The aim is to find, among 11 crystals of space group P3m1, one with a volume per atom of 27.60 Å³ to within 0.60 Å³. Candidates are calculated one after another using PBEsol in VASP.

For all candidates, the mean atomic mass is known already, as listed here.

```
candidate    mean atomic mass (u)
TiTa2MoC2                    88.3
B3BiSbAs                     73.0
AlB3AsN3                     22.0
ZrHfNbPb3O9                  75.2
Cd6Se5S                      91.8
Ga5InP6                      54.1
Ga5InSb6                     99.5
ZnCd5S6                      68.3
Si3Sn3C2                     58.1
MgCd2Hg3Se6                 110.4
Mg2TeS                       52.1
```

Earlier results for crystals of space group P3m1 show that those with a higher mean atomic mass mostly have a larger volume per atom, and this guides the choice.

The search starts with Ga5InP6, whose volume per atom is found to be 20.92 Å³. Since the result falls short of the target, the next candidate is B3BiSbAs, with a higher mean atomic mass of 73.0 u. Its result is 17.23 Å³. Against expectation from the mean atomic mass, the value for B3BiSbAs lies further from the target. Other factors evidently play a part, and the search continues. Since the result falls short of the target, the next candidate is MgCd2Hg3Se6, with a higher mean atomic mass of 110.4 u. Its result is 28.27 Å³. Joining the last two results by a straight line gives a mean atomic mass of roughly 108.1 u for the target. With a mean atomic mass of 99.5 u, Ga5InSb6 is the closest of those left, and its result is 29.60 Å³. The result for Ga5InSb6 moved away from the target, against the rule of thumb, so the mean atomic mass is not all that determines the outcome. The search continues. Since the result exceeds the target, the next candidate is Cd6Se5S, with a lower mean atomic mass of 91.8 u. Its result is 27.65 Å³. The result matches the target of 27.60 Å³ within the tolerance, so this is the crystal that was looked for.